Our aim was to identify, among 11 crystals of three elements, a crystal with a shear modulus of 42.8 GPa to within 4.0 GPa. Each candidate's shear modulus was calculated in turn with LDA in SIESTA 5.4.2.

Earlier calculations have already given the volume per atom for every candidate, and these values are collected in the following table.

```
candidate     structure  volume per atom (Å³)
Li2AlPt           F-43m                  13.1
ZnSnAs2           I-42d                  24.6
In3AsN2           I-4m2                  18.9
Li2CuGe           F-43m                  12.4
Li3BrCl2         I4/mmm                  16.8
B2AsP             P-4m2                  12.5
TiSnF6            Fm-3m                  18.6
NaLi5Sb2           P3m1                  20.0
Ge2Bi2Se5         P-3m1                  25.1
Mg3ZnO4          P4/mmm                   9.2
HfPtGe     half-Heusler                  18.6
```

For crystals of three elements, previous results indicate that the shear modulus tends to be lower where the volume per atom is larger, and the choice of the next candidate followed this trend. The first candidate was Li3BrCl2, whose shear modulus came out as 25.9 GPa. That was lower than wanted, so the search continued with Li2AlPt, which has a smaller volume per atom at 13.1 Å³. Its result was 43.4 GPa. That matches the target of 42.8 GPa, and the search was complete.